### Dependence of the transverse strain of CoNi2IrSi8 (R-3m) on the strain along [0001] under uniaxial stress

Which strain along [0001] under uniaxial stress brings the transverse strain of CoNi2IrSi8 (R-3m) to -0.648 %, within 0.070 %, was established by successive PET-OMAD-S calculations with UPET 0.3.1. Calculations are available only at -2, -1, +1 and +2 %, so the search is confined to these settings.

Starting at +1 %, the calculation gives -0.304 %. It is known that a crystal that is stretched in one direction usually shrinks across it. As the result so far was too high, the search continued with +2 %, yielding -0.635 %. This is close enough to the target of -0.648 %, and the search ended after two runs.